Which biaxial strain in the (0001) plane brings the volume per atom of Mg2In3Ag3 (P-6m2) to 21.29 Å³, give or take 0.05 Å³? The calculations below, done with PET-OMat-S in UPET 0.3.1, settle it. Keep in mind that calculations could only be done for -2.4, -1.2, 0, +1.2 and +2.4 %.

A first run at −1.2 % yields 20.79 Å³.

The value so far is too low. Since stretching a crystal usually gives it more volume, the next setting to try is +1.2 %, which gave 21.30 Å³.

Close enough: the result is within tolerance, and two runs were needed in total.

Between the runs, an interpolation puts exactly 21.29 Å³ at roughly +1.15 %.